Volume per atom of TiRu2BiO6 (R3) as a function of biaxial strain in the (11-20) plane

For TiRu2BiO6 (R3), the biaxial strain in the (11-20) plane is sought that gives a volume per atom of 11.57 Å³, with a tolerance of 0.01 Å³. All runs use PBEsol in VASP. Calculations can be carried out at the following settings only: 0, +1, +2 and +3 %.

An initial run at 0 % returns 11.54 Å³. At this stage the result is too low, and stretching a crystal usually gives it more volume. Setting +2 % is therefore run next. It gives 11.63 Å³. Estimate (straight line through the last two runs): about +0.7 %. Next run at +1 %, nearest available. Result: 11.57 Å³. With this result inside the tolerance, the search is concluded.